Searching crystals that contain antimony for a target minimum direct gap

This search targets a minimum direct gap of 3.047 eV (within 0.100 eV) among 11 crystals that contain antimony. I calculate candidates one by one with r2SCAN+D3(BJ) in GPAW.

Each candidate's mean atomic mass is known in advance, as listed in the following table.

| candidate | mean atomic mass (u) |
|---|---|
| BiSbS3 (Cm) | 85.38 |
| SbBr3 (R-3) | 90.37 |
| AlGaSbAs (Pmm2) | 73.35 |
| BiSbTe2Se (Pm) | 132.98 |
| SbAsO4 (P2_1/m) | 43.45 |
| Li2TlSb (Heusler) | 85.00 |
| SbSeI (Pnma) | 109.21 |
| Sb2Te3 (C2/m) | 125.26 |
| BSbN2 (R3) | 40.15 |
| Sb4Se3S3 (Pmn2_1) | 82.01 |
| BiSbS2I2 (Pmn2_1) | 108.11 |

In earlier results for crystals that contain antimony, candidates with a higher mean atomic mass mostly showed a smaller minimum direct gap. I choose the next candidate accordingly.

AlGaSbAs is calculated first and gives 0.757 eV. The value lies below the target, so I select BSbN2, with a lower mean atomic mass of 40.15 u. I find 3.046 eV. I therefore take this crystal as the one I was looking for, since its result meets the target within the tolerance. In total I made two runs.